Finding a wanted maximum gap near the Fermi level among niobium-doped crystals

I used r2SCAN+D3(BJ) in VASP 6.6.1 to find which of 14 niobium-doped crystals reaches a maximum gap near the Fermi level of 0.26 eV. The tolerance was 0.02 eV, and each run covered one candidate.

Each candidate's distance to the site's neighbours is known from earlier calculations, as follows:

```json
[
  {"candidate": "WTeSe", "crystal structure": "P-6m2", "defect": "Nb-doped, cell of 24 atoms", "mean distance to neighbours (Å)": 2.7605},
  {"candidate": "MoS2", "crystal structure": "P6_3/mmc", "defect": "Nb-doped, cell of 24 atoms", "mean distance to neighbours (Å)": 2.4319},
  {"candidate": "W3MoS8", "crystal structure": "Pmm2", "defect": "Nb-doped, cell of 24 atoms", "mean distance to neighbours (Å)": 2.4361},
  {"candidate": "Sn3Se4S2", "crystal structure": "P3m1", "defect": "Nb-doped, cell of 36 atoms", "mean distance to neighbours (Å)": 2.5651},
  {"candidate": "ZrTiS4", "crystal structure": "P-3m1", "defect": "Nb-doped, cell of 24 atoms", "mean distance to neighbours (Å)": 2.4712},
  {"candidate": "SiS2", "crystal structure": "CdI2 type", "defect": "Nb-doped, cell of 27 atoms", "mean distance to neighbours (Å)": 2.4498},
  {"candidate": "WMoTe2Se2", "crystal structure": "P3m1", "defect": "Nb-doped, cell of 24 atoms", "mean distance to neighbours (Å)": 2.6617},
  {"candidate": "WSeS", "crystal structure": "P-6m2", "defect": "Nb-doped, cell of 24 atoms", "mean distance to neighbours (Å)": 2.4538},
  {"candidate": "MoSeS", "crystal structure": "P6_3mc", "defect": "Nb-doped, cell of 24 atoms", "mean distance to neighbours (Å)": 2.4953},
  {"candidate": "WMo3S8", "crystal structure": "Imm2", "defect": "Nb-doped, cell of 24 atoms", "mean distance to neighbours (Å)": 2.4350},
  {"candidate": "Mo2Se3S", "crystal structure": "P-3m1", "defect": "Nb-doped, cell of 36 atoms", "mean distance to neighbours (Å)": 2.5065},
  {"candidate": "WS2", "crystal structure": "P6_3/mmc", "defect": "Nb-doped, cell of 24 atoms", "mean distance to neighbours (Å)": 2.4358},
  {"candidate": "WMoS4", "crystal structure": "P-6m2", "defect": "Nb-doped, cell of 24 atoms", "mean distance to neighbours (Å)": 2.4362},
  {"candidate": "WMoSe2S2", "crystal structure": "P3m1", "defect": "Nb-doped, cell of 48 atoms", "mean distance to neighbours (Å)": 2.4956}
]
```

I went by a trend seen in earlier results for niobium-doped crystals. Those with a larger distance to the site's neighbours mostly have a smaller maximum gap near the Fermi level.

1. I started with Nb-doped WMoSe2S2, which gives 0.29 eV.
2. The value is too high. Next came Nb-doped Mo2Se3S, with a larger distance to the site's neighbours of 2.5065 Å. That gives 0.27 eV.

That matches the target of 0.26 eV. The search ends with this crystal, after two runs.